# Search among crystals that contain lead for a given volume per atom

The question is which of 9 crystals that contain lead reaches a volume per atom of 31.130 Å³, within 0.900 Å³. Candidates are calculated one after another using LAK in VASP. Known mean atomic mass of each candidate:

| candidate | structure | mean atomic mass (u) |
|---|---|---|
| SnPbBi2O6 | Pmm2 | 83.99 |
| Pb2SeS | P4/nmm | 131.36 |
| Si5GePb2 | Cmm2 | 78.43 |
| SiGe2Pb | Pmm2 | 95.14 |
| PbBr2 | P4_2/mnm | 122.34 |
| Cs4CaPb3Br12 | Im-3m | 107.61 |
| GePbC2 | P-4m2 | 75.96 |
| Sr2CaPbO | P4/mmm | 87.70 |
| Ge4Sn3Pb | Amm2 | 106.73 |

In crystals that contain lead, mean atomic mass is a useful guide, since earlier results mostly pair a higher mean atomic mass with a larger volume per atom. Starting with Cs4CaPb3Br12: 41.302 Å³. Since the value is too high, SnPbBi2O6 is tried next for its lower mean atomic mass of 83.99 u. It gives 17.609 Å³. The last two results give a linear estimate of about 97.47 u for the mean atomic mass. Among the remaining crystals SiGe2Pb is closest, at 95.14 u. It gives 27.806 Å³. Since the value is too low, Ge4Sn3Pb is tried next for its higher mean atomic mass of 106.73 u. It gives 31.593 Å³. The search ends here, with this crystal as the answer.